Here is the question. Which of these 14 crystals of space group P6/mmm has a density of 10.4 g/cm³, within 0.6 g/cm³? We calculate the density one candidate at a time, with PBEsol in the unnamed code.

Before any run, we have the mean atomic mass of each candidate. It is listed below.

| candidate | mean atomic mass (u) |
|---|---|
| HfB2 | 66.7 |
| Al2Cu | 39.2 |
| ZrB2 | 37.6 |
| YRu3Si2 | 74.7 |
| Au | 197.0 |
| TlPt | 199.7 |
| Ni | 58.7 |
| TiB2 | 23.2 |
| Bi | 209.0 |
| Ag | 107.9 |
| Sc | 45.0 |
| RhPb | 155.1 |
| Os | 190.2 |
| Fe | 55.8 |

Earlier results give us a hint for crystals of space group P6/mmm. Those with a higher mean atomic mass mostly have a higher density as well. We let this guide the choice. The first candidate is Al2Cu. Its density comes out at 4.3 g/cm³. The value is below the target. Next comes a crystal with a higher mean atomic mass: Ag, at 107.9 u. Its result is 10.5 g/cm³. This meets 10.4 g/cm³ within the tolerance. So the search has found its crystal.